For SnO (single layer), the biaxial strain in its plane is sought at which the ionisation energy comes to 5.134 eV, with a tolerance of 0.010 eV. The runs are PBEsol calculations performed in SIESTA 5.4.2. Only the settings -2, -1, 0, +1 and +2 % are accessible to the calculations.

A first calculation at 0 % gives 5.197 eV.
The value exceeds the target. Since one run does not indicate the direction of change, a second calculation is made at −2 %. It gives 5.328 eV.
A straight line through the last two runs reaches the target at about +1.0 %. The nearest available setting, +1 %, gives 5.127 eV.
The result is within the tolerance, so the search is complete after three runs.

All runs discussed in this section are summarised in the table below, in the order of execution.

```
strain (%)	ionisation energy (eV)
0	5.197
-2	5.328
1	5.127
```